### Screening crystals of space group P422 for a target Debye temperature

Which of 8 crystals of space group P422 has a Debye temperature of 500.32 K, within 10.00 K? We calculate the Debye temperature with PET-OMat-S in UPET, one candidate at a time.

Before starting, here is the mean atomic mass of every candidate:

| candidate | mean atomic mass (u) |
|---|---|
| Hf8Al3Ge | 131.79 |
| ZrMoTe8 | 120.80 |
| TaNbS8 | 53.03 |
| In8Co2AgAu | 111.77 |
| ZrHfGe2O8 | 45.25 |
| TaNbTe8 | 129.47 |
| TaNbSe8 | 90.56 |
| NiPtRh2Pb8 | 176.43 |

Earlier results for crystals of space group P422 show that those with a higher mean atomic mass mostly have a lower Debye temperature. We use this to guide the choice.

1. For TaNbSe8, our first candidate, the calculation gives 261.88 K.
2. That is too low, so the next candidate should have a lower mean atomic mass: ZrHfGe2O8, with 45.25 u. It gives 499.18 K.

This lies within the tolerance of the target, so we have found our crystal.